## Screening crystals that contain molybdenum for a target Young's modulus

The aim is to identify which of 14 crystals that contain molybdenum has a Young's modulus of 307.1 GPa, within 10.0 GPa. The Young's modulus is calculated for one candidate at a time, using PET-OMAD-S in UPET 0.3.1. The table below lists the previously calculated formation energy for each of the candidates.

| candidate | structure | formation energy (eV/atom) |
|---|---|---|
| TaW2Mo | P4/mmm | -0.06 |
| AgMo | P4/nmm | 0.39 |
| VWMo2Si8 | I-4m2 | -0.55 |
| W5MoN6 | Pmm2 | -0.34 |
| TaMoN | I-4m2 | -0.76 |
| NbMoCN | P3m1 | -0.70 |
| MoP | NiAs type | -0.67 |
| MoP2 | C2/m | -0.64 |
| ScHfGa2Mo2 | Amm2 | -0.33 |
| TiRu2Mo | P4/mmm | -0.27 |
| ZrMo3N4 | P-3m1 | -0.82 |
| ZrNb2MoN4 | P-3m1 | -1.10 |
| NbMo | P2_1/m | -0.07 |
| Hf5TiMo2N4 | C2 | -1.15 |

Among crystals that contain molybdenum, a higher formation energy has mostly been found together with a lower Young's modulus in earlier results, and the search is directed accordingly. The first calculation is carried out for TaMoN and yields a Young's modulus of 362.4 GPa. The value lies above the target. The search therefore moves to VWMo2Si8, whose formation energy of -0.55 eV/atom is higher, and obtains 371.3 GPa. The result for VWMo2Si8 moved away from the target, contrary to the rule of thumb, which shows that the formation energy is not the only factor. The search continues. Being above the target, this result points to a crystal with a higher formation energy. ScHfGa2Mo2, whose formation energy is -0.33 eV/atom, gives 158.1 GPa. A straight line through the last two results places the target at a formation energy of about -0.48 eV/atom. Of the remaining candidates, W5MoN6 comes closest, at -0.34 eV/atom, and gives 313.2 GPa. This is the crystal that was sought, and the search concludes here.